Here the task is to find which biaxial strain in the (001) plane gives RuWO4 (Cmmm) a mean nearest-neighbour distance of 1.9850 Å, within 0.0020 Å, and PBE calculations in GPAW 26.7.0 do the work. We're limited here, because the only settings available for a run are -2.4, -1.2, 0, +1.2 and +2.4 %.

The first run is at 0 %, and it comes out at 1.9729 Å.

What we have so far is too low. Physics helps here: stretching a crystal usually moves its atoms apart. Following that, the next setting is +2.4 %, and it gives 1.9962 Å.

Drawing a straight line through the last two points puts the target near +1.2 %, so we go to +1.2 %, the closest available setting, and get 1.9844 Å.

At +1.2 % the result is 1.9844 Å, close enough to 1.9850 Å, and the search ends after three runs.